The task is to find the biaxial strain in the (001) plane at which SiGeN2O (Cm) has a band gap of 3.67 eV, to within 0.01 eV, using calculations with PBEsol in Quantum ESPRESSO 7.5. Only -1.5, -1, -0.5 and 0 % are available as settings for the runs, and any answer must be chosen from among them.

A first run at 0 % gives a value of 3.55 eV.

Run one took an extreme setting and fell short. Settings on one side are all that is left. Trying −1 % gives 3.67 eV. This result is within the tolerance, which completes the search.